# Search over the pressure for a target shortest interatomic distance in Cs2AgBiBr6 (Fm-3m)

For Cs2AgBiBr6 (Fm-3m), the pressure required for a shortest interatomic distance of 2.926 Å within 0.030 Å is located by successive r2SCAN runs in the unnamed code. Calculations are available only at the following settings: -2, 0, 4.2, 30 and 45 GPa.

An initial run at 45 GPa gives 2.330 Å. The result so far is too low. Given that pressure usually brings the atoms closer together, 30 GPa is chosen next and yields 2.400 Å. Since the previous step was too small, the next setting is 0 GPa, with 2.814 Å. Taking the last two results as linear gives about -8.1 GPa for the target. The nearest available setting is -2 GPa, with 2.917 Å. This agrees with the target within the tolerance. The search ends after four runs.